Which of 10 crystals that contain silver has a formation energy of 0.11 eV/atom, within 0.02 eV/atom? We calculate the formation energy one candidate at a time with r2SCAN in GPAW.

The mean atomic mass is known beforehand for every candidate, as the table shows.

```json
[
  {"candidate": "Ag7Au2Sn3 (Amm2)", "mean atomic mass (u)": 125.43},
  {"candidate": "AgBi3As2Te2 (P-4m2)", "mean atomic mass (u)": 142.48},
  {"candidate": "Ag5AuSn6 (P-3m1)", "mean atomic mass (u)": 120.71},
  {"candidate": "Ag4SiGeS6 (P1)", "mean atomic mass (u)": 60.38},
  {"candidate": "InAgSe2 (Amm2)", "mean atomic mass (u)": 95.16},
  {"candidate": "Cd3Ag2Sn (C2/m)", "mean atomic mass (u)": 111.95},
  {"candidate": "Cu3AgSe2 (R-3m)", "mean atomic mass (u)": 76.08},
  {"candidate": "Ag3Au3Sn2 (P-6m2)", "mean atomic mass (u)": 143.99},
  {"candidate": "Cu2Ag2TeSe (P4mm)", "mean atomic mass (u)": 91.57},
  {"candidate": "Na2AgSbBr6 (Fm-3m)", "mean atomic mass (u)": 75.50}
]
```

We let earlier results guide the choice: for crystals that contain silver, the formation energy is mostly higher where the mean atomic mass is higher. We start with Ag4SiGeS6, which gives -0.39 eV/atom. Too low, so we turn to a higher mean atomic mass and pick InAgSe2 (95.16 u). The result is -0.45 eV/atom. This result for InAgSe2 departs from the target despite its mean atomic mass, so the rule of thumb has limits. The search goes on. Since the value is too low, we choose AgBi3As2Te2, with a higher mean atomic mass of 142.48 u, and obtain 0.10 eV/atom. With this the target 0.11 eV/atom is reached, and this crystal is our answer. The search uses three runs.